The aim is to find the pressure at which AlGaIn2O6 (R3) has a band gap of 2.16 eV, within 0.02 eV. The runs were made with WC in ABINIT. Before these calculations, the structures were relaxed with PBEsol. Only the settings 0, 3, 6, 9 and 12 GPa are available for runs.

At 12 GPa, the first run yields 2.42 eV.
The first run used a setting at one end of the available range, and its result was too high. Only settings on one side of it remain, so the next run uses 9 GPa, which gives 2.35 eV.
A straight line through the last two runs reaches the target at about 0.9 GPa. The nearest available setting is 0 GPa, which gives 2.10 eV.
Drawing a straight line through the two latest points puts the target at roughly 2.2 GPa. At 3 GPa, the nearest available setting, the result is 2.19 eV.
The target of 2.16 eV falls between the results for 0 GPa and 3 GPa, which are adjacent settings, and neither result is close enough. Of the two, 3 GPa comes nearest with 2.19 eV. Interpolating linearly, the target would be met at roughly 2.0 GPa.